Problem: at which strain along [100] under uniaxial stress does the band gap of Si2N2O (Cmc2_1) reach 6.79 eV, within 0.02 eV? Calculations with HSE06@PBE in GPAW answer this. The structures used here are those relaxed with LDA. The set of settings for which results can be obtained is limited to -2.4, -1.2, 0, +1.2 and +2.4 %.

Starting at +1.2 % gives 6.49 eV. The value is too low, and the direction is not yet known. A second run at 0 % gives 6.60 eV. Fitting a straight line to the last two runs gives roughly −2.1 %. The closest setting is −2.4 %, where the value is 6.79 eV. The deviation from the target 6.79 eV is within the tolerance. The search ends here.